# GaAlSb2 (P3m1): finding the strain along [1-100] under uniaxial stress that gives a chosen band gap

The task is to find the strain along [1-100] under uniaxial stress that gives GaAlSb2 (P3m1) a band gap of 0.720 eV, to within 0.007 eV. The band gap is calculated with LAK in VASP 6.6.1. A separate relaxation with LDA supplied the crystal structures. Runs are possible at 0, +0.5, +1 and +1.5 % and at no other setting.

A first calculation at +1.5 % gives 0.667 eV. The opening run sat at one end of the range of settings. Its value is too low. This leaves only the settings on one side. The search continues with +0.5 %, which yields 0.766 eV. A linear estimate from the last two runs puts the target near +0.96 %. We run at +1 %, the closest available setting, and obtain 0.717 eV. This lies within the tolerance. The search ends here.